Here we search for a minimum direct gap of 0.76 eV, within 0.10 eV, among 9 crystals of three elements. Candidates are calculated one at a time with revPBE in SIESTA. The atomic positions and cell shapes were relaxed with PBEsol first. For every candidate, the mean atomic mass is known in advance. Here are the values:

\begin{tabular}{lr}
\hline
candidate & mean atomic mass (u) \\
\hline
GaAlN2 (P3m1) & 31.2 \\
B2CS (R3m) & 16.4 \\
NaAlO2 (R-3m) & 20.5 \\
NbSbO4 (Cmmm) & 46.4 \\
Si2GeN4 (P2\_1/m) & 26.4 \\
Si3Ge3N8 (R-3m) & 29.6 \\
HfSn3O8 (Cm) & 55.2 \\
Ti3GeO8 (Cm) & 28.7 \\
HfSiO4 (Pmn2\_1) & 45.1 \\
\hline
\end{tabular}

We pick candidates with one trend in mind. In earlier results for crystals of three elements, a higher mean atomic mass mostly came with a smaller minimum direct gap.

1. For GaAlN2, our first candidate, the calculation gives 3.07 eV.
2. Too high. Next is NbSbO4, whose mean atomic mass is higher, at 46.4 u. Its result is 0.49 eV.
3. From a linear estimate based on the last two runs, the target should lie at a mean atomic mass near 44.8 u. The closest candidate left is HfSiO4, with 45.1 u. Its result is 2.91 eV.

This is where the search stops without a match. Going by the results so far and the rule we used to pick candidates, the crystal we want should have a mean atomic mass between 45.1 u and 46.4 u. None of the untried candidates falls in that window. The closest we got was NbSbO4, with 0.49 eV.